Searching crystals that contain cadmium for a given band gap

Problem: 13 crystals that contain cadmium are candidates for a band gap of 1.86 eV, within 0.10 eV. We calculate them one by one with HSEsol in the unnamed plane-wave code. Structures: relaxed with PBE before the calculations reported here. Known beforehand is the mean atomic mass of every candidate:

| candidate | structure | mean atomic mass (u) |
|---|---|---|
| Mg4CdO5 | I4/m | 28.96 |
| CdPb2Te2Se | P-3m1 | 143.50 |
| ZnCdSiO4 | Pmma | 38.55 |
| CdO | wurtzite | 64.20 |
| ZnCdSnO4 | Pmma | 51.50 |
| Cd2PbSe2S | P-3m1 | 103.67 |
| Cd4Te2SeS | P2/m | 101.98 |
| Mg3Cd3Se5S | P3m1 | 69.76 |
| NaCdAsO4 | Pnma | 39.19 |
| In4CdAs4O | R3m | 88.74 |
| Cd3Hg3Se5S | P3m1 | 113.83 |
| GaInCdO4 | R3m | 51.56 |
| MgZn2CdO4 | Amm2 | 41.43 |

Guide: in earlier results for crystals that contain cadmium, the band gap is mostly smaller where the mean atomic mass is higher.

1. First, NaCdAsO4. Its band gap comes out as 3.72 eV.
2. This is too high, so a crystal with a higher mean atomic mass comes next: In4CdAs4O, with a mean atomic mass of 88.74 u. It gives 0.00 eV.
3. A straight line through the last two results puts the target at a mean atomic mass of about 63.96 u. Of the crystals left, CdO comes nearest (64.20 u), and it gives 0.97 eV.
4. The last two results, on a straight line, meet the target at a mean atomic mass of about 41.68 u. Nearest among those left: MgZn2CdO4, 41.43 u, giving 2.14 eV.
5. By a straight line through the last two points, the target needs a mean atomic mass near 46.88 u. ZnCdSnO4, with 51.50 u, is closest among the rest and yields 1.96 eV.

This is the one looked for. It agrees with 1.86 eV within the tolerance.